We searched 11 crystals that contain arsenic for one with a bulk modulus of 67.64 GPa (within 4.00 GPa). Candidates were calculated one after another with PBEsol in the unnamed plane-wave code.

Each candidate's volume per atom had been calculated earlier. These values are given below.

| candidate | structure | volume per atom (Å³) |
|---|---|---|
| Nb2As3P | Cm | 17.2 |
| Mg2GeSnAs2P2 | C2 | 24.6 |
| Ga4Sb3As | P-43m | 27.0 |
| Ga6SbAsP4 | Cm | 21.7 |
| Al2In2BiAs3 | Pm | 27.5 |
| AlGa5As3P3 | Cm | 21.4 |
| W3As4 | I4/mmm | 15.8 |
| Sc3GaAs4 | P3m1 | 24.3 |
| Al3InSbAsP2 | Pmm2 | 24.2 |
| In4AsP3 | P3m1 | 26.0 |
| GaInAsN | R3m | 18.8 |

Among crystals that contain arsenic, a larger volume per atom had mostly gone with a lower bulk modulus in earlier results, and we chose candidates accordingly. For Sc3GaAs4, the first candidate, the result was 61.48 GPa. Too low. The next candidate, Al3InSbAsP2, had a smaller volume per atom of 24.2 Å³ and came out at 68.72 GPa. So this was the crystal in question, found after two runs.